Finding the pressure that gives WMoSe4 (P-3m1) its target minimum direct gap

This search fixes the pressure for which WMoSe4 (P-3m1) reaches a minimum direct gap of 1.429 eV, give or take 0.007 eV. Calculations: LDA, SIESTA 5.4.2. The setup allows runs at 0, 1.5, 3 and 6 GPa and at no other settings.

Starting point 0 GPa. Result: 1.398 eV. The first run sits at an end of the available settings and comes out too low. That leaves settings on one side only. Next is 1.5 GPa, which gives 1.431 eV.

The result falls within the tolerance, and the search ends. An interpolation between the runs puts an exact 1.429 eV near 1.41 GPa.